We seek the strain along [100] under uniaxial stress at which ZrHfTiN3 (Imm2) attains a mean nearest-neighbour distance of 2.198 Å to within 0.001 Å, determining it through PBEsol calculations in Quantum ESPRESSO 7.5. Because runs can be performed only at -1.5, -0.75, 0, +0.75 and +1.5 %, the discussion that follows is confined to these settings.

A calculation at 0 % provides the starting value of 2.188 Å. The result so far was too low, and since stretching a crystal usually moves its atoms apart, the next run used +0.75 %, which gave 2.193 Å.

On a linear estimate the target lies at about +1.50 %, and at +1.5 %, the nearest setting available, one obtains 2.198 Å. The result is therefore close enough to the target, and the search concluded after three runs.